Searching crystals that contain zinc for a target elastic constant C12

The task is to pick out, from 15 crystals that contain zinc, one with an elastic constant C12 of 71.93 GPa within 4.00 GPa. The candidates are calculated singly with MACE-MPA-0 in MACE.

Here is the mean nearest-neighbour distance of every candidate, as found in earlier calculations.

| candidate | structure | mean nearest-neighbour distance (Å) |
|---|---|---|
| Cu2ZnSnS4 | I-42m | 2.3414 |
| Zn5PbTe5Se | P3m1 | 2.6779 |
| Ca3Zn2O5 | R-3m | 2.2935 |
| Zn3SiO5 | P4/nmm | 1.8119 |
| Zn3CdO4 | I-42m | 2.0328 |
| Mg3Zn2CdSe6 | P3m1 | 2.5551 |
| Mn3Zn2Al | P4/mmm | 2.6209 |
| ZnSiS3 | R3c | 2.2864 |
| ZnCo3N | Pm-3m | 2.0202 |
| Zn8TeSe3S4 | P3m1 | 2.4082 |
| Zn5HgTeS5 | P3m1 | 2.4082 |
| Mg2Zn2GeSn3O12 | R3 | 2.0186 |
| ZnHgC2O6 | R-3 | 1.4940 |
| Nb6ZnSn | Pm-3 | 2.6678 |
| Zn2TeSe | R3m | 2.5397 |

Among crystals that contain zinc, a larger mean nearest-neighbour distance has mostly gone with a lower elastic constant C12 in earlier results, so that is our guide here. Our first calculation, for Mg3Zn2CdSe6, gives 35.63 GPa. Too low. Going to a smaller mean nearest-neighbour distance, we tried ZnSiS3 (2.2864 Å) and got 72.13 GPa. That matches the target of 71.93 GPa, so this crystal is our answer and the search is done.